Which of 11 crystals of space group P3m1 has a minimum optical phonon frequency of 29.8 cm⁻¹, within 4.0 cm⁻¹? The minimum optical phonon frequency is calculated with PET-OMat-S in UPET, one candidate at a time.

The table below lists the candidates together with their bulk modulus, as obtained in earlier calculations.

| candidate | bulk modulus (GPa) |
|---|---|
| BeCd2Te3 | 38.85 |
| Y4AlInN6 | 119.12 |
| Mg3Zn2CdSe6 | 47.25 |
| CoCu2Ag | 132.47 |
| Si3GeC2 | 133.52 |
| Y3Sc2InN6 | 164.44 |
| Y2MgAu2Sn | 64.26 |
| In6PN5 | 102.48 |
| B2AsN | 172.42 |
| NiAgAu4Sn6 | 70.05 |
| Cd2Hg6Se3S5 | 46.47 |

Among crystals of space group P3m1, previous calculations indicate that a higher bulk modulus usually goes with a higher minimum optical phonon frequency. This trend informs which candidate to examine next.

1. For CoCu2Ag, the first crystal examined, the result is 61.7 cm⁻¹.
2. The result exceeds the target, and the search turns to a lower bulk modulus. The choice is In6PN5, at 102.48 GPa, which yields 35.9 cm⁻¹.
3. The last result lies above the target, which points to a crystal with a lower bulk modulus. NiAgAu4Sn6, at 70.05 GPa, produces 28.9 cm⁻¹.

This is the crystal the search was meant to find, and it took three runs to reach it.